Calculations with PBEsol in the unnamed code determine which biaxial strain in the (001) plane brings the volume per atom of Si7Ge3 (Imm2) to 20.548 Å³, within 0.040 Å³. Only the settings -1.6, -0.8, 0, +0.8 and +1.6 % are accessible to the calculations.

Starting point: 0 %, with a result of 20.771 Å³. -1.6 % is chosen next because the value so far is too high and stretching a crystal usually gives it more volume. It gives 20.364 Å³. Fitting a straight line to the last two results puts the target near -0.88 %. The run is made at -0.8 %, the nearest available setting, and gives 20.569 Å³. The value is within the tolerance. The search ends.

All runs are collected in the following table in chronological order.

| strain (%) | volume per atom (Å³) |
|---|---|
| 0 | 20.771 |
| -1.6 | 20.364 |
| -0.8 | 20.569 |